## Finding the biaxial strain in the (001) plane that gives MnS (I-4m2) a chosen band gap

For MnS (I-4m2), the task is to locate the biaxial strain in the (001) plane that gives a band gap of 0.963 eV, with a tolerance of 0.006 eV. The runs are done with PBEsol in GPAW 26.7.0. The crystal structures used here had been relaxed beforehand with PBE. It is worth keeping in mind that the runs are limited to a fixed set of settings, namely -2.25, -1.5, -0.75 and 0 %.

We start at 0 % and obtain 1.006 eV. Since the first run, made at the end of the range, gave a value that was too high, every setting that could lower it lies on the same side. We take −0.75 % next and find 0.977 eV. The last step went the right way but not far enough, so the next run is at −2.25 %, further on. It gives 0.912 eV. With the target between the values at −2.25 % and −0.75 %, the next setting is −1.5 %, between the two, and the result is 0.948 eV. The search therefore ends without a setting that reaches the target within the tolerance. The results for −1.5 % and −0.75 %, which sit next to each other in the range, bracket the target of 0.963 eV, but both lie outside the tolerance. The best we can report is −0.75 %, with 0.977 eV, and a linear interpolation places the target at roughly −1.11 %.

Each run mentioned above appears in the table that follows, in the sequence in which it was carried out.

| strain (%) | band gap (eV) |
|---|---|
| 0 | 1.006 |
| −0.75 | 0.977 |
| −2.25 | 0.912 |
| −1.5 | 0.948 |